To find the strain along [111] under uniaxial stress that gives MgInAg2 (Heusler) a volume per atom of 19.033 Å³ (within 0.030 Å³), I ran a series of PBE calculations in VASP. Of all the settings one might want, only -4.5, -3, -1.5 and 0 % can actually be computed.

The first run, at -1.5 %, gives 19.218 Å³. The value so far is too high. Since stretching a crystal usually gives it more volume, the next setting to try is -3 %, which gives 19.032 Å³.

So -3 % does the job, giving 19.032 Å³. That took two runs altogether. Interpolated between the calculated points, the setting for exactly 19.033 Å³ is roughly -2.99 %.